This example asks at which biaxial strain in the (11-20) plane the minimum direct gap of Si (P6_3/mmc) equals 1.068 eV, to within 0.010 eV. We answer it by calculations in FLEUR with PBE. These calculations start from structures that had been relaxed with PBEsol, not with the method used for the values themselves. Calculations are available only at the following settings: 0, +1, +2 and +3 %.

The first run, at 0 %, gives 1.276 eV. Since the first run already sat at one end of the range of settings and its value was too high, the remaining candidates all lie on one side of it. Of these, +1 % comes next, and it gives 1.221 eV. A straight line through the last two runs reaches the target at about +3.8 %. The nearest available setting is +3 %, which gives 1.063 eV. The result lies within the tolerance, so no further runs are needed.